Control of in-plane stress in Ca2In (Pnma) by biaxial strain in the (001) plane

At which biaxial strain in the (001) plane does the in-plane stress of Ca2In (Pnma) come to 1.1 GPa, within 0.1 GPa? This question is addressed by PET-OMAD-S calculations performed with UPET. The search is restricted to the discrete settings -2, -1, +1 and +2 %.

The search begins at +1 %, where the value is 0.6 GPa.

The present value is too low. Because more stretching needs more tensile stress, the appropriate next setting is +2 %, and this yields 1.1 GPa. As this matches 1.1 GPa within the tolerance, the procedure is complete after two runs.